The strain normal to the plane of Li2NbBiO6 (R-3) is to be brought to −0.8 %, with a tolerance of 0.1 %, by varying the biaxial strain in the (0001) plane. All values are obtained from PBE calculations in VASP. The settings at which a calculation may be performed are restricted to -1, -0.5, +0.5 and +1 %.

The first run, at −0.5 %, gives 0.4 %. The next setting is fixed by the observation that a crystal that is stretched in a plane usually gets thinner across it. As the present value is too high, the run is made at +1 %. It gives −0.9 %. The required value, −0.8 %, is reproduced within the tolerance, and the search is concluded. If the results are interpolated, exactly −0.8 % is expected at about +0.885 %.